Al2AsP (R3m) and its volume per atom: a scan of biaxial strain in the (11-20) plane

Runs with GFN1-xTB in tblite are used to determine the biaxial strain in the (11-20) plane at which Al2AsP (R3m) has a volume per atom of 21.139 Å³, within 0.050 Å³. Calculations are available only at -3.6, -2.4, -1.2 and 0 %.

The search begins at 0 %, which gives 21.446 Å³. At this stage the result is too high. It is known that stretching a crystal usually gives it more volume, so the search moved to −1.2 %, which gave 21.125 Å³. That is close enough to the target of 21.139 Å³, and the search stops after two runs. An interpolation between the runs puts the point of exactly 21.139 Å³ at roughly −1.15 %.